### Which of the crystals that contain nickel meets a target mean nearest-neighbour distance

Calculations with MACE-MPA-0 in MACE 0.3.16 search 10 crystals that contain nickel for a mean nearest-neighbour distance of 1.998 Å, within 0.009 Å, one candidate at a time.

The known mean atomic mass of the candidates is collected in the following table.

```
candidate    structure  mean atomic mass (u)
Ni3PtRu3Ge4       P3m1                    88
Ni5Pd             P2/m                    67
Mn2Ni9Pt        P4/mmm                    69
HfNi2Sb       P6_3/mmc                   104
ZrCo5NiSi6        Cmm2                    47
NiPt3Si4Ge4     P4/mmm                    87
Cr2NiO4         spinel                    32
CoNiPt2         I4/mmm                   127
AlNi              Cmcm                    43
MgNi2Ge        Heusler                    54
```

Earlier results for crystals that contain nickel show that those with a higher mean atomic mass mostly have a larger mean nearest-neighbour distance, and this guides the choice of the next candidate.

1. For the first candidate, Mn2Ni9Pt, the calculation gives 2.532 Å.
2. The value lies above the target, and Cr2NiO4, with a lower mean atomic mass of 32 u, comes next. The calculation yields 1.997 Å.

This matches the target of 1.998 Å, and the search stops after two runs.